For 13 crystals that contain caesium, the task is to find one whose mean nearest-neighbour distance equals 2.208 Å within 0.060 Å, by calculating the mean nearest-neighbour distance of single candidates in VASP with r2SCAN. Known values of the mean atomic mass for all candidates are given in the following table.

| candidate | mean atomic mass (u) |
|---|---|
| Cs4Bi2AsCl3 (Cm) | 113.1 |
| Cs2GePbO4 (C2) | 76.2 |
| Cs2Pd2PtSe4 (Fmmm) | 110.0 |
| Cs6Se2ICl (P-6m2) | 111.8 |
| CsReO4 (I4_1/amd) | 63.9 |
| Cs2PtSn2S4 (Fmmm) | 91.8 |
| Cs3KP2O6F2 (Pmn2_1) | 45.3 |
| Cs3As (Fm-3m) | 118.4 |
| CsKPtC2 (P2/m) | 78.2 |
| CsCu2Br3 (Cmcm) | 83.3 |
| CsKCdSe2 (P-4m2) | 88.5 |
| CsRbSnI5Br (Imm2) | 116.8 |
| Cs2PdI6 (I4/mmm) | 126.0 |

For crystals that contain caesium, earlier results indicate that the mean nearest-neighbour distance is mostly larger where the mean atomic mass is higher. The candidates are chosen on this basis.

CsCu2Br3 was calculated first and yielded 2.670 Å. Since the value was above the target, CsReO4 was tried next, with a lower mean atomic mass of 63.9 u. The result was 1.967 Å. Joining the last two results by a straight line, the target corresponds to a mean atomic mass of approximately 70.6 u. The calculation for Cs2GePbO4, the nearest remaining candidate at 76.2 u, gave 2.163 Å. This is within the tolerance of the target, so this crystal is the one sought, and the search was ended after three runs.